Screening crystals that contain nitrogen by basal-plane lattice thermal conductivity at 300 K

A basal-plane lattice thermal conductivity at 300 K of 42.38 W/(m K), within 6.00 W/(m K), is wanted from one of 12 crystals that contain nitrogen. Calculations with PBEsol in Quantum ESPRESSO test the candidates one after another. The table below shows the Debye temperature of each candidate, as found in earlier calculations.

```
candidate  structure  elastic Debye temperature (K)
ZnGeN2         I-42d                          591.0
Mg3BN3        P4/mmm                          645.0
Ga2InN3        I-4m2                          505.9
NaPN2          I-42d                          777.2
Zr2SN2         P-3m1                          529.3
Ba2ZnN2       I4/mmm                          253.2
Sr2IN           R-3m                          263.0
AlN         P4_2/mnm                          832.0
Al2GaN3         P3m1                          774.4
GaBPN           P3m1                          750.2
AlBAsN           R3m                          704.5
Sc2InN3        P-3m1                          672.1
```

Among crystals that contain nitrogen, those with a higher Debye temperature mostly have a higher basal-plane lattice thermal conductivity at 300 K, according to earlier results. The search follows this. We start with AlBAsN, which gives 154.40 W/(m K). The result exceeds the target, so a lower Debye temperature is needed. Ga2InN3 has 505.9 K and gives 95.89 W/(m K). Assuming a straight line through the last two results, the target lies at a Debye temperature of about 324.3 K. We pick Sr2IN, whose Debye temperature of 263.0 K is closest, and get 3.07 W/(m K). This search found nothing. The target was 42.38 W/(m K). Read with the search rule, the results so far put the Debye temperature of the wanted crystal between 263.0 K and 505.9 K. No remaining candidate has a Debye temperature in that range. The nearest result was 3.07 W/(m K), for Sr2IN.